What shear strain between [010] and [001] brings the minimum direct gap of TiO2 (Pbca) to 2.79 eV? We accept anything within 0.01 eV and find it with r2SCAN calculations in VASP. The settings we can run are 0, +1.8, +3.6 and +5.4 %, and those are the only ones available to us.

At 0 %, our first calculation comes out at 2.68 eV.
Since the first run sat at one end of the range and its value was already too low, there is only one direction left to go. So we move to +3.6 %, which gives 2.73 eV.
That step went the right way but not far enough, so we go on to +5.4 %. It gives 2.79 eV.
This result is close enough to the target of 2.79 eV, which ends the search.